## Screening crystals of space group I-42m for a target elastic constant C11

This search covers 13 crystals of space group I-42m. The target is an elastic constant C11 of 63 GPa, within 3 GPa. PBEsol calculations in VASP 6.6.1 are run for one candidate at a time. The table below gives the volume per atom of each candidate, taken from earlier calculations.

\begin{tabular}{lr}
\hline
candidate & volume per atom (Å³) \\
\hline
InAgHg2Te4 & 33.80 \\
In4GeSb2Te & 33.48 \\
MgGa2Se4 & 24.69 \\
MgAl2Se4 & 24.73 \\
NbCu3Se4 & 21.23 \\
Cu2ZnSnSe4 & 22.72 \\
Al4AsP3 & 21.05 \\
HfBeAg2S4 & 20.42 \\
Mg2AlAgTe4 & 31.63 \\
Ga4Sb2AsP & 24.82 \\
Ag2HgSnSe4 & 27.40 \\
Al3InP4 & 21.55 \\
Al4Sb2AsP & 25.27 \\
\hline
\end{tabular}

For crystals of space group I-42m, earlier results link the volume per atom and the elastic constant C11. Where the volume per atom is larger, the elastic constant C11 is mostly lower. This guides the selection.

Candidate one is NbCu3Se4. Its calculated elastic constant C11 is 88 GPa. Too high, so we move to a larger volume per atom. The candidate is Al4Sb2AsP, at 25.27 Å³. The calculation yields 96 GPa. The result for Al4Sb2AsP moved away from the target, against the rule of thumb. So volume per atom is not all that counts. Since the result is above the target, Mg2AlAgTe4 is chosen next for its larger volume per atom of 31.63 Å³. Its result is 54 GPa. This is too low. A crystal with a smaller volume per atom is next: Ag2HgSnSe4, with 27.40 Å³. It gives 63 GPa. This is the crystal that was looked for. No further candidates need to be checked.